### Solution: choosing the pressure that gives MgTiO3 (R-3) its wanted maximum zone-centre phonon frequency without LO shift

Question: which pressure gives MgTiO3 (R-3) a maximum zone-centre phonon frequency without LO shift of 709.23 cm⁻¹, within 2.00 cm⁻¹? It is answered by runs with PET-MAD-S 1.6 in UPET. Runs can be done only at 0, 2.5, 5 and 10 GPa.

At 5 GPa, the first run gives 716.37 cm⁻¹. One run cannot tell which way lowers the value, so the next is at 10 GPa. It gives 738.09 cm⁻¹. A straight line through the last two runs reaches the target at about 3.4 GPa. The nearest available setting is 2.5 GPa, which gives 705.16 cm⁻¹. The target of 709.23 cm⁻¹ lies between the results for 2.5 GPa and 5 GPa, which are neighbouring settings, but neither result is within the tolerance. The closest is 2.5 GPa, with 705.16 cm⁻¹. A straight line between the two results reaches the target at about 3.4 GPa.